We want the Fermi velocity of ScS (rock salt) to come to 7.681 ×10⁵ m/s, within 0.030 ×10⁵ m/s, by changing the pressure. Calculations with r2SCAN in the unnamed code show when it does. The choice is limited to 0, 2, 4 and 8 GPa, the only settings at which runs can be made.

The search begins at 0 GPa, which gives 7.507 ×10⁵ m/s. The first result, taken at an end of the range, was too low. That leaves settings on one side only, so we go on with 4 GPa, which yields 7.806 ×10⁵ m/s.

From the last two runs, a linear estimate puts the target at about 2.3 GPa. At 2 GPa, the nearest available setting, the result is 7.661 ×10⁵ m/s. The result is within the tolerance, so no more runs are needed. The search took three runs.